## Target density of states near the Fermi level for TaSiGe (P3_212): scan of thickness of a film with (0001) faces

Calculations with PBE in CP2K determine the thickness of a film with (0001) faces that brings the density of states near the Fermi level of TaSiGe (P3_212) to 0.735 states/eV per atom within 0.006 states/eV per atom. Crystal structures relaxed with PBEsol before these calculations. Calculations can be run at 6.6, 8.9, 11.1 and 13.3 Å and at no other settings.

At 11.1 Å the value is 0.668 states/eV per atom.

Too low, direction unknown from one run. Second run at 13.3 Å gives 0.616 states/eV per atom.

Going the other way, to 6.6 Å, gives 0.731 states/eV per atom.

The search is complete after three runs, as this result lies within tolerance.